Finding the strain along [001] under uniaxial stress that gives GaInTl2Se4 (I-42m) the wanted density

At which strain along [001] under uniaxial stress does the density of GaInTl2Se4 (I-42m) reach 6.49 g/cm³, within 0.01 g/cm³? We answer this with PBE calculations in VASP 6.6.1. The workflow accepts only 0, +1.5, +3 and +4.5 % as settings, so the answer has to come from this list.

Our first run uses 0 % and returns 6.56 g/cm³. So far the result is too high. We know that stretching a crystal usually lowers its density, so the next run uses +3 % and gives 6.46 g/cm³. From the last two runs, a linear estimate gives about +2.1 %. The nearest setting we can use is +1.5 %, and it gives 6.51 g/cm³. The search ends without a match. The neighbouring settings +1.5 % and +3 % bracket 6.49 g/cm³, yet both results miss the tolerance. +1.5 % comes closest at 6.51 g/cm³, and linear interpolation between the two puts the target at about +2.1 %.